Crystals of the WC type with a chosen volume per atom

Using VASP with PBE, the volume per atom is calculated for one of 8 crystals of the WC type after another, until one comes within 0.4 Å³ of 7.7 Å³. The mean atomic mass of each candidate is already known and listed below.

```
candidate	mean atomic mass (u)
MgSe	51.6
BeB	9.9
MgS	28.2
MoS	64.0
MgO	20.2
NbW	138.4
YN	51.5
LaC	75.5
```

For crystals of the WC type, earlier results point to a simple pattern: the mean atomic mass and the volume per atom tend to rise together. A higher mean atomic mass mostly means a larger volume per atom, and the choice follows from that.

The first crystal calculated is NbW. Its volume per atom is 17.5 Å³.

To bring the value down, a crystal with a lower mean atomic mass is needed. YN, with a mean atomic mass of 51.5 u, gives 14.9 Å³.

That is too high, so the next candidate has a lower mean atomic mass: BeB, with 9.9 u. It gives 7.7 Å³.

This is the crystal that was being looked for, so the search ends here.